## Identification of a crystal with the required minimum direct gap among crystals that contain antimony

Among 11 crystals that contain antimony, one with a minimum direct gap of 2.9 eV within 0.1 eV is searched for. Each candidate is calculated in turn with optB88-vdW using VASP.

Values of mean nearest-neighbour distance already calculated for the candidates are collected in the following table.

```
candidate  structure  mean nearest-neighbour distance (Å)
GeBi3SbS7       P3m1                               2.7604
Sb2TeSe2        R-3m                               2.9201
B2SbAs           R3m                               2.1383
Ba2LuSbO6      Fm-3m                               2.2233
Li2NbSbO6         R3                               1.9859
Al2SbP          P3m1                               2.4686
Sr2GaSbO6     P4/mmm                               2.1121
SnBiSbTe4        R3m                               3.1202
Ca2GaSbO6     P4/mmm                               2.0760
Ba2YSbO6       Fm-3m                               2.2295
GaPb2SbO6     P4/mmm                               2.1283
```

Among crystals that contain antimony, a larger mean nearest-neighbour distance has mostly been found together with a smaller minimum direct gap in earlier calculations, and the search is guided accordingly.

The first candidate is SnBiSbTe4, with a minimum direct gap of 0.3 eV. This is too low, so a crystal with a smaller mean nearest-neighbour distance is taken next: Al2SbP, with 2.4686 Å. It gives 0.3 eV. Since the value is too low, Li2NbSbO6 is calculated next for its smaller mean nearest-neighbour distance of 1.9859 Å. The result is 2.9 eV. The crystal sought is thus identified after three runs.